Finding the biaxial strain in the (001) plane that gives LaNbSi2O8 (I-4m2) a set minimum direct gap

The task: find the biaxial strain in the (001) plane that gives LaNbSi2O8 (I-4m2) a minimum direct gap of 2.243 eV, within 0.009 eV. We calculate with PBE in GPAW. Only a fixed set of settings is available: 0, +0.75, +1.5 and +2.25 %.

Run one uses 0 % and yields 2.365 eV. The first run used a setting at one end of the range and gave a value that is too high. Only settings on one side remain. The next run therefore uses +1.5 %, which gives 2.248 eV. We are within the tolerance now, and the search stops after two runs.